AlP (zinc blende): finding the pressure that gives a target density

This study searches for the pressure that brings the density of AlP (zinc blende) to 2.390 g/cm³, to within 0.006 g/cm³, using PET-OMAD-S calculations in UPET 0.3.1. Only the settings 0, 1.5, 3 and 4.5 GPa were available for the runs.

A first calculation at 0 GPa returns 2.351 g/cm³.

At this point the result is too low. It is known that pressure raises the density. This points the search toward 1.5 GPa, where the value is 2.393 g/cm³.

Since this falls within the tolerance, the search is finished.

Interpolation between the calculated runs gives about 1.39 GPa as the setting for exactly 2.390 g/cm³.